Runs with rev-vdW-DF2 in CP2K 2026.2 are used to find the biaxial strain in the (0001) plane at which the mean nearest-neighbour distance of In2AuSn2Sb (R3m) equals 2.980 Å within 0.001 Å. Calculations are available only at the following settings: -1.2, 0, +1.2 and +2.4 %.

At 0 %, the result is 2.984 Å. This is too high, and one run does not show which way to go. A second run at +1.2 % gives 2.982 Å. The linear estimate from the last two runs is about +2.4 %. We take +2.4 %, the nearest setting available, and obtain 2.980 Å. That falls within the tolerance, which ends the search. It took three runs in total.

Each run mentioned so far appears in the table below, listed in the order of calculation.

```
strain (%)  mean nearest-neighbour distance (Å)
0                                         2.984
1.2                                       2.982
2.4                                       2.980
```